## Finding the biaxial strain in the (001) plane at which SnO2 (rutile) reaches a target density

We want a density of 6.70 g/cm³ for SnO2 (rutile), within 0.01 g/cm³. The setting to change is the biaxial strain in the (001) plane. All runs are PBE calculations in VASP 6.6.1. We can only run the calculation at -3, -2, -1 and 0 %. No other settings are available.

Our first calculation is at 0 %. It yields 6.61 g/cm³. From physics we know that stretching a crystal usually lowers its density. The current value is too low, so we move to −1 %. The result is 6.70 g/cm³. That is within the tolerance, so the search stops here.